### Biaxial strain in the (0001) plane as a handle on the in-plane stress of BaTiO3 (R3m)

Here's the question: at which biaxial strain in the (0001) plane does the in-plane stress of BaTiO3 (R3m) reach −2.901 GPa, to within 0.500 GPa? We answer it with revPBE calculations in Quantum ESPRESSO 7.5. Our options for the calculation are -2, -1, +1 and +2 %. Any answer has to be one of these.

The first run, at +2 %, gives 4.264 GPa. So far the result is too high. We know that more stretching needs more tensile stress. That points us to +1 %, which comes out at 2.280 GPa. Put a straight line through the last two results and it crosses the target around −1.6 %. The closest setting on offer is −2 %, which gives −5.620 GPa. Drawing a straight line through these two points, the target falls at roughly −1.0 %. We go to −1 %, the closest setting we can use, and get −2.631 GPa. So we are within the tolerance of the target and can stop here.

Below is every run from the steps above, kept in the order they happened.

```
strain (%)  in-plane stress (GPa)
2                           4.264
1                           2.280
−2                         −5.620
−1                         −2.631
```